This search concerns 12 crystals of three elements, of which one with a Young's modulus within 9.00 GPa of 95.68 GPa is to be found. Each candidate is evaluated separately in MACE with MACE-MPA-0. The table below lists the volume per atom of the candidates, as determined in earlier calculations.

| candidate | structure | volume per atom (Å³) |
|---|---|---|
| V5Mn5Si6 | P31m | 12.451 |
| Ti3Al2Co2 | C2/m | 14.281 |
| La2CdSi | Amm2 | 28.963 |
| Zr3MoSi2 | Fmm2 | 17.832 |
| Cs4SnO4 | C2/c | 27.368 |
| TaNbC2 | Ama2 | 11.733 |
| Ti2SN2 | Cmc2_1 | 18.484 |
| Al2CO | R3m | 11.638 |
| NbNiMo2 | Heusler | 15.049 |
| TlAg3Se2 | C2/m | 24.893 |
| CoNiRu | P3m1 | 12.194 |
| AlNiCu2 | R-3m | 12.470 |

Earlier results for crystals of three elements show that those with a larger volume per atom mostly have a lower Young's modulus. This is used to guide the choice of candidates.

The search begins with La2CdSi, giving 55.88 GPa. To bring the value up, the next pick had a smaller volume per atom. It was Cs4SnO4, whose volume per atom was 27.368 Å³, and the result was 21.41 GPa. This step, with Cs4SnO4, went the wrong way despite the rule of thumb, and the volume per atom alone clearly does not settle the matter. The search is continued. As the last result is too low, TlAg3Se2, with a smaller volume per atom (24.893 Å³), was calculated next and gave 23.88 GPa. Being below the target, the result points to a smaller volume per atom. For Ti2SN2 (volume per atom 18.484 Å³), the calculation gave 40.48 GPa. As the last result is too low, NbNiMo2, with a smaller volume per atom (15.049 Å³), was calculated next and gave 96.07 GPa. The value falls within the tolerance, so the search was stopped at this crystal.